The search covers 12 crystals that contain strontium. The goal is a volume per atom of 21.29 Å³ within 1.00 Å³, calculated for each candidate in turn with LDA in VASP.

The table below lists the mean atomic mass of every candidate, which is already known.

| candidate | structure | mean atomic mass (u) |
|---|---|---|
| SrCd3 | ReO3 type | 106 |
| SrTl | CsCl type | 146 |
| SrMg3 | P-6m2 | 40 |
| SrMg | WC type | 56 |
| SrHfO3 | cubic perovskite | 63 |
| SrCa | CsCl type | 64 |
| BaSr3 | Fm-3m | 100 |
| SrCoO3 | cubic perovskite | 39 |
| SrMg | rock salt | 56 |
| SrAgO3 | cubic perovskite | 49 |
| SrAg5 | P6/mmm | 104 |
| BaSrI4 | P4/mmm | 122 |

For crystals that contain strontium, previous calculations show that mean atomic mass and volume per atom mostly rise together. A higher mean atomic mass thus points to a larger volume per atom, and we choose accordingly.

The first candidate is SrHfO3, and its volume per atom comes out as 13.39 Å³. Since the value falls short of the target, BaSr3 comes next, with a higher mean atomic mass of 100 u. It gives 49.67 Å³. A straight line through the last two results puts the target at a mean atomic mass of about 71 u. Of the candidates left, SrCa comes nearest with 64 u, and it gives 41.99 Å³. After three runs, the search stops. The results and the search rule put the mean atomic mass of the wanted crystal between 63 u and 64 u. No untried candidate falls in this window, so the search returns no crystal. Of all results, SrHfO3 comes closest, with 13.39 Å³.